**Locating a required surface energy among films with (110) faces**

This search aims to identify, among 11 films with (110) faces, one whose surface energy equals 2.6 J/m² within 0.1 J/m². The surface energy of each candidate is computed individually with PBEsol in GPAW.

Values of the mean nearest-neighbour distance from earlier calculations are available for all candidates and are collected below.

| candidate | crystal structure | film | mean nearest-neighbour distance (Å) |
|---|---|---|---|
| ScNbGa2(110) | P4/mmm | 8.2 Å | 2.807 |
| VAlFeCo(110) | F-43m | 6.0 Å | 2.390 |
| CoNiSi4(110) | I4_1/amd | 5.7 Å | 2.293 |
| RuSi(110) | CsCl type | 12.4 Å | 2.474 |
| In(110) | bcc | 7.9 Å | 3.209 |
| HfTiN2(110) | P4/mmm | 4.4 Å | 2.111 |
| ZrAu2(110) | I4/mmm | 7.5 Å | 2.877 |
| TaVRu2(110) | P4/mmm | 8.3 Å | 2.558 |
| TaC(110) | rock salt | 12.6 Å | 2.169 |
| Al2CoCu(110) | P4/mmm | 6.0 Å | 2.454 |
| GaInTl2Se4(110) | P2/m | 6.8 Å | 2.631 |

For films with (110) faces, the surface energy is mostly lower where the mean nearest-neighbour distance is larger, according to earlier results. This relation informs the selection.

The search starts with TaC(110), for which the calculation gives 3.6 J/m². To bring the result down, a candidate with a larger mean nearest-neighbour distance is needed. The next calculation is for RuSi(110), with a mean nearest-neighbour distance of 2.474 Å, and gives 1.9 J/m². On a linear estimate from the last two results, the target corresponds to a mean nearest-neighbour distance of about 2.348 Å. The nearest remaining candidate is VAlFeCo(110), with 2.390 Å. It gives 2.6 J/m². The calculation for VAlFeCo(110) gives 2.6 J/m², which meets the target of 2.6 J/m². In total, three runs were required.